The aim of this numerical experiment is to find, among 10 crystals of two elements, one whose volume per atom is 12.3 Å³ within 0.8 Å³. The volume per atom is calculated with PBE in the unnamed code, one candidate at a time. To guide the search, we use the mean atomic mass, which is known for each candidate and is shown below.

| candidate | mean atomic mass (u) |
|---|---|
| Rh16H (P-6m2) | 96.9 |
| NaCr (P4/mmm) | 37.5 |
| CsGe2 (Pn-3m) | 92.7 |
| Ge2Sb (F-43m) | 89.0 |
| Ni3N4 (Pm-3m) | 33.2 |
| SnH7 (F-43m) | 15.7 |
| NaSb2 (I4/mcm) | 88.8 |
| GeN (Fd-3m) | 43.3 |
| Mg5Te2 (R-3m) | 53.8 |
| Ga2O (antifluorite) | 51.8 |

Earlier results for crystals of two elements show that those with a higher mean atomic mass mostly also have a larger volume per atom, and this guides the choice of the next candidate.

1. For Ni3N4, with which the search opens, the result is 8.9 Å³.
2. Because the last result is too low, we move to GeN, whose mean atomic mass of 43.3 u is higher. The calculation yields 12.4 Å³.

This crystal thus meets the target within the tolerance, which concludes the search after two runs.